## Crystals that contain aluminium screened for a given longitudinal speed of sound

The aim was to find which of 11 crystals that contain aluminium had a longitudinal speed of sound of 6.3 km/s, within 0.1 km/s. The longitudinal speed of sound was calculated for one candidate at a time with PET-MAD-S 1.6 in UPET 0.3.1.

Values of the mean nearest-neighbour distance from earlier calculations are given below for all candidates.

```
candidate	mean nearest-neighbour distance (Å)
Sc3AlGa3N7 (Cm)	2.082
Al2GaBN4 (I-42m)	1.724
Al2Ga2Bi2SbP (C2)	2.529
Al4SbAs2P (Cm)	2.445
Al3Ga4P7 (R3m)	2.362
Al4In2SbAs3P2 (Cm)	2.456
ScAlP2 (P3m1)	2.422
Al5GaAs3P3 (Cm)	2.395
Sc2AlGa3In2N8 (C2/m)	2.137
HfAl2 (P6/mmm)	2.713
NbAlPtRu (P4mm)	2.623
```

The choice was guided by earlier results for crystals that contain aluminium, in which a larger mean nearest-neighbour distance mostly went with a lower longitudinal speed of sound.

For Al4In2SbAs3P2, the first candidate, the longitudinal speed of sound came out as 5.1 km/s. The result was too low. Next came Al3Ga4P7, with a smaller mean nearest-neighbour distance of 2.362 Å, which gave 6.5 km/s. From the last two results, a linear estimate placed the target near a mean nearest-neighbour distance of 2.375 Å. The candidate closest to this, Al5GaAs3P3 with 2.395 Å, gave 6.3 km/s. This crystal met the target within the tolerance, so the search ended here.